**Tuning the strain normal to the plane of HfVCN (P4/mmm) by biaxial strain in the (001) plane**

The question here is which biaxial strain in the (001) plane gives HfVCN (P4/mmm) a strain normal to the plane of -0.629 %, within 0.060 %, and we settled it with PBE calculations in VASP 6.6.1. The available runs are restricted to -2, -1, +1 and +2 %, and intermediate settings were not computed.

We started at +1 %, which gives -0.311 %. It is known that a crystal that is stretched in a plane usually gets thinner across it. As the value so far is too high, the search turned to +2 %, where the result was -0.634 %. That is close enough to the target, -0.629 %, and the search stops here after two runs. To reach exactly -0.629 %, the interpolated setting would be about +1.98 %.